Goal: find the share of Cd replaced by Zn at which Cd3Br4F2 (I4/mmm) has a lattice parameter a of 7.456 Å, give or take 0.020 Å. Method: LDA in CP2K. Calculations were possible at 0, 33.3, 66.7 and 100 %, and at no other settings.

Starting at 0 % gives 7.872 Å.

The value from the first run is too high, and that run used the end setting of the range. So the only settings worth trying are on the opposite side. With 66.7 % the result is 7.454 Å. So 66.7 % it is, with 7.454 Å, close enough to 7.456 Å. That took two runs.